This search looks for an effective electron mass of 0.34 mₑ, within 0.01 mₑ, among 8 crystals of space group Fm-3m. Each candidate is calculated in turn, using SCAN in VASP. Structure relaxation was done with r2SCAN prior to the calculations listed here. Below is the minimum direct gap for each candidate. These values come from earlier calculations.

```
candidate  minimum direct gap (eV)
K2SeBr6                        2.2
K2SnCl6                        2.9
Mg2ZrHfO6                      1.4
Li2PtCl6                       2.0
K2SnF6                         6.4
K2SnBr6                        1.5
Ag2PtCl6                       1.7
Cs2PdF6                        3.0
```

The choice follows a trend seen in earlier results for crystals of space group Fm-3m. When the minimum direct gap is larger, the effective electron mass is mostly larger too. First candidate: Cs2PdF6. Result: 3.19 mₑ. The result is above the target. Next is Mg2ZrHfO6, whose minimum direct gap is smaller, at 1.4 eV. It gives 0.29 mₑ. A straight line through the last two results puts the target at a minimum direct gap of about 1.4 eV. Among those left, K2SnBr6 comes nearest (1.5 eV). It gives 0.34 mₑ. This is the one that was looked for. The search stops after three runs.